**Searching films that contain boron for a chosen electron affinity**

There are 9 films that contain boron to choose from. We want one whose electron affinity is 4.4 eV, to within 0.1 eV. The electron affinity is calculated for each candidate in turn, with Quantum ESPRESSO at the PBE level. Earlier calculations cover the band gap of each candidate. The values are collected in this table.

| candidate | crystal structure | film | band gap (eV) |
|---|---|---|---|
| BP(10-10) | wurtzite | 8.3 Å | 0.730 |
| InBBiAs(11-20) | R3m | 4.1 Å | 0.766 |
| AlGa3BP5(100) | – | 9 Å, B at the surface | 0.884 |
| B2AsN(010) | Cm | 8.4 Å | 0.852 |
| Ca3BN3(110) | P4/mmm | 12.6 Å | 0.743 |
| InB2Sb3(100) | Imm2 | 3.9 Å | 0.965 |
| Al3B3PN5(11-20) | – | 9 Å, P at the surface | 1.746 |
| LiBC5(010) | Amm2 | 11.5 Å | 0.281 |
| B2SbP(110) | – | 8 Å, P at the surface | 0.164 |

Earlier results for films that contain boron show a trend. Those with a larger band gap mostly have a smaller electron affinity. We use this to guide the choice.

We start with Ca3BN3(110). The result is 2.0 eV. Since the value is too low, we look for a smaller band gap. B2SbP(110) has 0.164 eV. It gives 4.7 eV. A straight line through the last two points hits the target near a band gap of 0.228 eV. The best remaining match is LiBC5(010), at 0.281 eV. Its result is 4.9 eV. LiBC5(010) went the wrong way. The band gap alone does not decide the outcome. Since the value is too high, we look for a larger band gap. BP(10-10) has 0.730 eV. It gives 4.4 eV. This crystal meets the target of 4.4 eV within the tolerance. We stop here, after four runs.